### Search for a given change in volume per atom in zirconium-doped crystals that contain nitrogen

Aim: among 10 zirconium-doped crystals that contain nitrogen, find one with a change in volume per atom of 2.17 %, within 0.10 %. Candidates are calculated one by one with MACE-MPA-0 in MACE 0.3.16. From earlier calculations, the candidates have the following distances to the site's neighbours:

```
candidate   crystal structure                      defect  mean distance to neighbours (Å)
Sc2GaN3                I4/mmm  Zr-doped, cell of 30 atoms                           2.2318
Y6ScInN8                 C2/m  Zr-doped, cell of 32 atoms                           2.3327
Hf3TaNb2N6               P3m1  Zr-doped, cell of 48 atoms                           2.2738
AlGa2N3                  Immm  Zr-doped, cell of 30 atoms                           2.1957
Sc2InN3                  Immm  Zr-doped, cell of 30 atoms                           2.2611
Hf3C2N                 I4/mmm  Zr-doped, cell of 30 atoms                           2.3249
Hf2Nb3WN6                P3m1  Zr-doped, cell of 48 atoms                           2.2288
HfNbCN                    R3m  Zr-doped, cell of 28 atoms                           2.2913
HfNF             half-Heusler  Zr-doped, cell of 48 atoms                           2.2601
AlN                 rock salt  Zr-doped, cell of 54 atoms                           2.1391
```

Since a larger distance to the site's neighbours has mostly meant a smaller change in volume per atom for zirconium-doped crystals that contain nitrogen in earlier results, the next candidate is picked by its distance to the site's neighbours.

The search starts with Zr-doped HfNbCN, which gives 0.37 %. To go up, the next choice is Zr-doped Hf2Nb3WN6, whose distance to the site's neighbours of 2.2288 Å is smaller. It gives 0.92 %. The result is too low. Next comes Zr-doped AlGa2N3, whose distance to the site's neighbours is smaller (2.1957 Å). It gives 3.14 %. Search closed without a match. The results so far and the search rule place the wanted crystal at a distance to the site's neighbours between 2.1957 Å and 2.2288 Å, but none of the untried candidates falls in that range. The closest result was that of Zr-doped AlGa2N3, at 3.14 %.